## Screening of crystals of space group I4/mcm that contain oxygen for a target band gap

Target: a band gap of 0.5 eV within 0.1 eV, among 11 crystals of space group I4/mcm that contain oxygen. Each candidate was calculated individually with PBEsol using VASP 6.6.1.

The formation energy of each candidate, taken from earlier calculations, is listed below.

```
candidate	formation energy (eV/atom)
YGaO3	-2.737
AlInO3	-2.228
HfCdO3	-2.514
AlGaO3	-2.116
SrMoO3	-2.538
MgHfO3	-2.978
CdTiO3	-2.292
SrHfO3	-3.506
LaAlO3	-3.454
CaMnO3	-2.404
AlBiO3	-2.185
```

The choice of candidates relied on earlier results for crystals of space group I4/mcm that contain oxygen, in which the band gap is mostly smaller where the formation energy is higher. Starting with YGaO3, the band gap comes out as 3.5 eV. Since the value exceeds the target, AlGaO3 was taken next because of its higher formation energy of -2.116 eV/atom. The result is 0.5 eV. This crystal meets the criterion, and the search stops here.